## Selection among crystals of space group C2/m by maximum zone-centre phonon frequency without LO shift

Among 13 crystals of space group C2/m we look for a crystal whose maximum zone-centre phonon frequency without LO shift is 609.26 cm⁻¹ to within 30.00 cm⁻¹. Each candidate is calculated separately with PET-OMAD-S, using UPET 0.3.1.

The following table gives the known mean atomic mass of every candidate.

| candidate | mean atomic mass (u) |
|---|---|
| MgPbC2N4 | 38.9 |
| VWSi4 | 57.9 |
| TaNbC2 | 74.5 |
| Hf4CuAu | 162.4 |
| Sc2AlIn3N6 | 45.4 |
| Y3Sc4N7 | 38.9 |
| Cd3SnTe2Se2 | 108.6 |
| SiGeSn2 | 84.5 |
| NbWSi4 | 64.8 |
| CaLaAg4Ge4 | 90.1 |
| SiGe4SnN8 | 39.2 |
| Zr4CuAg | 89.4 |
| NaTlSb2Se4 | 98.3 |

For crystals of space group C2/m, earlier results suggest that a higher mean atomic mass usually comes with a lower maximum zone-centre phonon frequency without LO shift, so the choice follows that trend. The search begins with NbWSi4, and the result is 380.81 cm⁻¹. The last value is too low. Choosing a lower mean atomic mass leads to Sc2AlIn3N6, with a mean atomic mass of 45.4 u, which gives 591.07 cm⁻¹. The search ends here after two runs: this crystal meets the target.